For Ag (R-3m), the share of Ag replaced by Au giving a lattice parameter a of 2.8817 Å within 0.0005 Å is located by calculations with EAM in LAMMPS. Runs can be performed at 0, 3.7, 8.33 and 16.67 %, and at no other setting.

The search starts at 3.7 %, with a result of 2.8841 Å. The value is too high. One run does not indicate the direction, so a second run follows at 8.33 %, giving 2.8818 Å. The deviation from the target is within the tolerance. The search therefore ends.